# Tuning the uniaxial stress of Si5Ge3SnC3 (P3m1) through the strain along [0001] under uniaxial stress

To find the strain along [0001] under uniaxial stress at which Si5Ge3SnC3 (P3m1) attains a uniaxial stress of −2.445 GPa, within 0.200 GPa, we performed a series of PBE calculations with VASP 6.6.1. Since runs are possible only at -1, -0.5, +0.5 and +1 %, the answer is restricted to these values.

Starting at +0.5 %, we obtain 1.229 GPa. It is known that more stretching needs more tensile stress. As the current result was too high, this pointed to −1 % as the next setting, and the run there gave −2.528 GPa. This value lies within the tolerance, so the search was complete after two runs.